Here's a search through 16 crystals of three elements for a volume per atom of 14.949 Å³ (tolerance 0.600 Å³). Each volume per atom is an LDA calculation in CP2K, done one candidate at a time.

For each candidate, the mean atomic mass is already available:

| candidate | mean atomic mass (u) |
|---|---|
| ScSbSe3 (R3m) | 80.73 |
| AlInP2 (P4/mmm) | 50.94 |
| Al2SeO2 (I4/mmm) | 32.99 |
| AlGa5N6 (P31m) | 38.30 |
| AlIn3P4 (Pmmm) | 61.92 |
| ZnGa2Te4 (I-4) | 102.18 |
| Ge2TeS (R-3m) | 76.23 |
| GeSiC2 (P-6m2) | 31.18 |
| MgMn3Se4 (P-4m2) | 63.13 |
| Al4Sb3As (R3m) | 68.52 |
| LaZnHg2 (Heusler) | 151.37 |
| YGa2N3 (P3m1) | 45.06 |
| Sc3In2N5 (C2/m) | 43.45 |
| GaMoAs (I4mm) | 80.20 |
| HgAs2O6 (P-31m) | 49.60 |
| CrPSe4 (C2/m) | 66.48 |

For crystals of three elements, earlier results suggest that those with a higher mean atomic mass mostly have a larger volume per atom too. That helps narrow down which candidate to try.

First up: ZnGa2Te4, with a volume per atom of 29.035 Å³. That's too high, so next is a crystal with a lower mean atomic mass: GeSiC2, at 31.18 u. It gives 14.429 Å³. This one meets the target of 14.949 Å³, so the search ends here after two runs.